The formation energy of Al3Ga4InAs8 (Pm) as a function of share of As replaced by Sb

We look for the share of As replaced by Sb that brings the formation energy of Al3Ga4InAs8 (Pm) to -0.342 eV/atom, to within 0.010 eV/atom, calculating with PET-OMat-S in UPET 0.3.1. The settings available for the runs were 0, 12.5, 50, 75 and 100 %, and no others.

Starting with 100 %, we get -0.131 eV/atom. Our first run used the outermost setting there is, and the value it gave is too high. That leaves just one side to explore, so we move on to 50 %, which yields -0.223 eV/atom. We are closer, but not there yet, so we continue in the same direction to 12.5 %, which gives -0.317 eV/atom. Drawing a straight line through the last two results, we expect the target at about 3 %. The nearest setting we can use is 0 %. It gives -0.365 eV/atom. Between the neighbouring settings 0 % and 12.5 %, the result passes from one side of -0.342 eV/atom to the other, yet neither value is within the tolerance. We therefore keep 0 %, which gives -0.365 eV/atom. A straight line through the two results suggests that the target would be met at about 6 %.